The task is to find the biaxial strain in the (100) plane that gives W4Mo (C2/m) a volume per atom of 16.335 Å³ within 0.020 Å³. Each run is an EAM calculation in LAMMPS 22 Jul 2025. Only 0, +0.8, +1.6 and +2.4 % are available as settings for the runs.

The first run, at 0 %, gives 15.867 Å³. So far the value is too low. The next setting follows from the fact that stretching a crystal usually gives it more volume, which points to +1.6 %. Its result is 16.182 Å³.

From the last two runs, a linear estimate lands at about +2.38 %. At +2.4 %, the closest setting available, the result is 16.345 Å³. That is within the tolerance, so the search stops here.